**The band gap of HfSn3O8 (Cmmm) as a function of biaxial strain in the (100) plane**

We want to find the biaxial strain in the (100) plane at which the band gap of HfSn3O8 (Cmmm) comes to 1.833 eV, to within 0.020 eV, and use PBEsol calculations in CP2K 2026.2 for this purpose. We cannot choose the setting freely, because runs are possible only at -2.25, -1.5, -0.75 and 0 %.

We start at -1.5 % and obtain 1.932 eV. We are above the target, and with only one run the way forward is not clear. At 0 % the value is 1.720 eV. A linear estimate based on the last two runs places the target at roughly -0.80 %. At -0.75 %, the closest setting we can use, the result is 1.825 eV. This result is close enough to the target of 1.833 eV, and the search stops after three runs.